Finding the biaxial strain in the (100) plane that gives ZnAgPt2 (Pmmm) a chosen density

This section finds the biaxial strain in the (100) plane at which ZnAgPt2 (Pmmm) has a density of 14.714 g/cm³, within 0.030 g/cm³. The runs use optB88-vdW in SIESTA. The calculations cover only the settings -2, -1, 0, +1 and +2 %.

A first run is made at -2 %. The result is 15.100 g/cm³. The result so far is too high. Since stretching a crystal usually lowers its density, the next setting is 0 %. It gives 14.848 g/cm³.

A linear estimate from the last two runs puts the target near +1.1 %. The closest available setting is +1 %, which gives 14.701 g/cm³. This meets the target of 14.714 g/cm³ within the tolerance. The search is complete.